Biaxial strain in the (001) plane as a route to a target volume per atom in AgP2 (P2_1/c)

For AgP2 (P2_1/c), we seek the biaxial strain in the (001) plane at which the volume per atom comes to 18.831 Å³ within 0.030 Å³, using PET-MAD-S 1.6 calculations in UPET 0.3.1. Calculations are available only at -2, -1, 0, +1 and +2 %, so the answer must be chosen from these settings.

A first calculation at 0 % yields 18.983 Å³.

It is known that stretching a crystal usually gives it more volume. The present value is too high, so the search moves to -2 % and obtains 18.689 Å³.

A straight line through the last two runs reaches the target near -1.0 %. The nearest available setting, -1 %, gives 18.834 Å³.

With this result inside the tolerance, the search stops.

The table that follows gives each run in turn, from first to last.

```
strain (%)	volume per atom (Å³)
0	18.983
-2	18.689
-1	18.834
```